Task: find the strain along [0001] under uniaxial stress at which the density of TiNbAlC (P-6m2) reaches 5.24 g/cm³, within 0.01 g/cm³. Each trial is a PET-MAD-S 1.6 calculation in UPET. For this exercise, the available settings are limited to 0, +1, +2 and +3 %.

At 0 %, the first run gives 5.29 g/cm³. So far the result is too high, and it is known that stretching a crystal usually lowers its density. The search therefore continues with +1 % and obtains 5.26 g/cm³. From a linear estimate based on the last two runs, the target lies near +1.7 %. The closest setting we can use is +2 %, giving 5.23 g/cm³. That is close enough to 5.24 g/cm³ to lie within the tolerance, so the search stops after three runs.